The task is to bring the density of Ga2Pt (antifluorite) to 10.814 g/cm³, within 0.010 g/cm³, by changing the biaxial strain in the (110) plane. Each run is a PBEsol calculation in GPAW 26.7.0. Only a fixed set of settings can be used. These are -2, -1, 0, +1 and +2 %.

Our first calculation is at 0 %. It yields 10.647 g/cm³. The last run gives a value that is too low. The next setting follows from the fact that stretching a crystal usually lowers its density. It is -2 %, and it gives 10.819 g/cm³. The value matches 10.814 g/cm³ within the tolerance, and no further run is needed. To hit 10.814 g/cm³ exactly, the setting would be about -1.94 %, interpolated between the runs.